### Screening crystals with the rock-salt structure by longitudinal speed of sound

The task is to find, among 8 crystals with the rock-salt structure, one whose longitudinal speed of sound is 4.446 km/s within 0.060 km/s. The longitudinal speed of sound comes from PET-OMat-S calculations in UPET, run for one candidate at a time. For each candidate, the mean nearest-neighbour distance from earlier calculations is as follows.

\begin{tabular}{lr}
\hline
candidate & mean nearest-neighbour distance (Å) \\
\hline
LaS & 2.94 \\
InAs & 2.87 \\
CrTe & 2.86 \\
BaSe & 3.34 \\
CrN & 2.06 \\
YS & 2.76 \\
TaP & 2.53 \\
YSe & 2.88 \\
\hline
\end{tabular}

Among crystals with the rock-salt structure, a larger mean nearest-neighbour distance has mostly gone with a lower longitudinal speed of sound in earlier results, so the next candidate is chosen accordingly.

The first candidate is YS, with a longitudinal speed of sound of 5.210 km/s.

To bring the value down, the next candidate has a larger mean nearest-neighbour distance: LaS (2.94 Å). The result is 4.611 km/s.

That is too high, so the next pick has a larger mean nearest-neighbour distance: BaSe, with 3.34 Å. It gives 3.619 km/s.

The closest we got was 4.611 km/s for LaS. Based on the computed values and the rule the search followed, the mean nearest-neighbour distance we are looking for should lie between 2.94 Å and 3.34 Å. There is no untried candidate in that range, so the search stops here.